**Matching a target ionisation energy within sheets that contain oxygen**

This entry records a search among 9 sheets that contain oxygen for an ionisation energy of 5.73 eV, within 0.10 eV. I run rev-vdW-DF2 in VASP for one candidate at a time. From earlier calculations I already have the mean nearest-neighbour distance for every candidate, listed below.

```
candidate           form  mean nearest-neighbour distance (Å)
GeO         single layer                                2.086
MgSnO2      single layer                                2.066
PbO             5 layers                                2.339
Tl2O        single layer                                2.551
V2PbO6          2 layers                                1.797
CrWO6       single layer                                1.721
Cr3AlCl4O4  single layer                                2.073
WMoBr4O4    single layer                                2.056
PbSeO3          2 layers                                1.860
```

In earlier results for sheets that contain oxygen, the mean nearest-neighbour distance and the ionisation energy mostly move in opposite directions, with a larger mean nearest-neighbour distance usually meaning a lower ionisation energy. This guides my choice.

My first calculation is for PbO. The result is 4.36 eV. To bring the value up I go to a smaller mean nearest-neighbour distance: GeO at 2.086 Å gives 5.72 eV. That matches the target of 5.73 eV, so the search ends here after two runs.